**Selecting among point defects in crystals that contain bismuth by change in volume per atom**

This search covers 8 point defects in crystals that contain bismuth. The target change in volume per atom is -1.2 %, with a tolerance of 0.3 %. One candidate at a time is calculated with LDA, using GPAW.

We already have the distance to the site's neighbours of each candidate from earlier calculations. The values are as follows.

```
candidate   crystal structure                                             defect  mean distance to neighbours (Å)
Bi2Se                   P-3m1                                           12.5% Fe                            2.656
Al2BiSb                 P-4m2                                           12.5% Se                            2.580
Bi2Se3                   R-3m                                           8.33% Cl                            3.076
NaLaMg4Bi4               P2/m                                             25% Te                            3.083
MnBi                NiAs type                                             25% Sb                            2.677
NaBiF4                   R-3m                         Zn-doped, cell of 24 atoms                            2.252
BiSbTe2Se                 R3m  12.5% I, +1.5% biaxial strain in the (0001) plane                            3.167
Pt2Bi3               P6_3/mmc                                           16.7% Pb                            2.809
```

Earlier results for point defects in crystals that contain bismuth help here. In them, distance to the site's neighbours and change in volume per atom mostly increase together. The choice of candidate follows from this.

The first candidate is Bi2Se with 12.5% Fe. Its change in volume per atom comes out at -9.8 %.

Since the result is too low, the next candidate has a larger distance to the site's neighbours. It is BiSbTe2Se with 12.5% I, whose distance to the site's neighbours is 3.167 Å. The calculation gives 0.5 %.

A straight line through the last two results puts the target at a distance to the site's neighbours of about 3.083 Å. Among the remaining candidates, NaLaMg4Bi4 with 25% Te comes nearest, at 3.083 Å. It gives -1.1 %.

The result lies within the tolerance. So this is the crystal sought.